# How I picked one of the crystals of space group Cmcm for its mean nearest-neighbour distance

To find which of 10 crystals of space group Cmcm reaches a mean nearest-neighbour distance of 3.06 Å (within 0.05 Å), I ran PET-OMat-S in UPET on one candidate after another.

The table below gives the known mean atomic mass of each candidate.

| candidate | mean atomic mass (u) |
|---|---|
| NaPdSi2 | 46.4 |
| VBiSe4 | 96.0 |
| CoSO4 | 25.8 |
| NaHO | 13.3 |
| MnCu2Sn | 75.2 |
| CaAg | 74.0 |
| ZrSi2 | 49.1 |
| MgAg2 | 80.0 |
| ScB2P3 | 26.6 |
| ZrV2C | 51.3 |

In earlier results for crystals of space group Cmcm, the ones with a higher mean atomic mass mostly had a larger mean nearest-neighbour distance, which is what I used here.

First I calculated ZrSi2 and got 2.59 Å. That is too low. The next candidate has a higher mean atomic mass. It is CaAg, at 74.0 u, and it gives 3.05 Å. This crystal is the one I was searching for.